**Required share of Bi replaced by Sb for a given formation energy of PdPt3Bi8 (R-3)**

I want to know at what share of Bi replaced by Sb the formation energy of PdPt3Bi8 (R-3) comes to −0.397 eV/atom, within 0.010 eV/atom, and I determine this from PBE calculations run in GPAW 26.7.0. My runs are limited to 0, 12.5, 62.5, 87.5 and 100 %.

A first calculation at 12.5 % yields −0.252 eV/atom. This is above the target, but one run alone does not show the trend. The second run, at 0 %, gives −0.231 eV/atom. A straight line through the last two runs reaches the target at about 99 %. The nearest available setting is 100 %, which gives −0.430 eV/atom. A linear estimate from the last two points puts the target near 83 %. I ran the closest setting, 87.5 %, and got −0.397 eV/atom. That meets the target within tolerance. I ended the search after four runs.